Which of 9 crystals that contain niobium has a maximum zone-centre phonon frequency without LO shift of 220 cm⁻¹, within 20 cm⁻¹? To answer this, the maximum zone-centre phonon frequency without LO shift is computed with PET-OMAD-S, using UPET, for one candidate at a time.

The mean atomic mass of each candidate is already known and is listed in the table below.

\begin{tabular}{lr}
\hline
candidate & mean atomic mass (u) \\
\hline
NbRu2Mo (P4/mmm) & 98 \\
TaNbRuW (F-43m) & 140 \\
TaNb2P3 (P-6m2) & 77 \\
NbWCO (P3m1) & 76 \\
Nb5Al2C3 (R-3m) & 55 \\
ZrNbSi2 (Pmc2\_1) & 60 \\
NbW2 (CdI2 type) & 154 \\
Nb2W2Si3Ge (Pmm2) & 89 \\
TaNbCu6Se8 (P-42m) & 80 \\
\hline
\end{tabular}

Among crystals that contain niobium, a higher mean atomic mass has mostly gone with a lower maximum zone-centre phonon frequency without LO shift in earlier results, and the search makes use of this.

For the first candidate, NbWCO, the calculated maximum zone-centre phonon frequency without LO shift is 755 cm⁻¹. Since the result is above the target, a crystal with a higher mean atomic mass is chosen next. This is NbW2, whose mean atomic mass is 154 u, and its result is 221 cm⁻¹. This is close enough to the target of 220 cm⁻¹, and the search among the crystals ends here.